We search 11 crystals that contain aluminium for a bulk modulus of 140.7 GPa, with a tolerance of 4.0 GPa. Candidates are calculated one by one using PBEsol in VASP 6.6.1.

For each candidate the formation energy is already known from previous calculations, as shown below.

```
candidate  structure  formation energy (eV/atom)
Al2CoNi         Cmmm                     -0.6399
ZrAlCu2      Heusler                     -0.3768
Al2GaSb3        P3m1                     -0.1126
Al3CuRu         I4mm                     -0.4250
AlP          WC type                     -0.1659
HfAl2Ru3       P-3m1                     -0.7056
AlSnBrN2       I-4m2                     -0.2496
AlGaAg2O4      P-3m1                     -1.6873
Al3GaAu2       Pn-3m                     -0.4041
Al2CoCu         Cmme                     -0.4172
TaAlCuPt       F-43m                     -0.4092
```

The search is guided by earlier results for crystals that contain aluminium: where the formation energy is higher, the bulk modulus is mostly lower.

1. For AlSnBrN2, the first candidate, the calculation gives 120.0 GPa.
2. The result falls short of the target. We pick a crystal with a lower formation energy, Al3CuRu at -0.4250 eV/atom, and obtain 154.1 GPa.
3. The last two results, joined by a straight line, point to a formation energy near -0.3561 eV/atom. Running ZrAlCu2, whose formation energy of -0.3768 eV/atom is the nearest among those left, gives 140.8 GPa.

This crystal is the one that was looked for, and the search ends.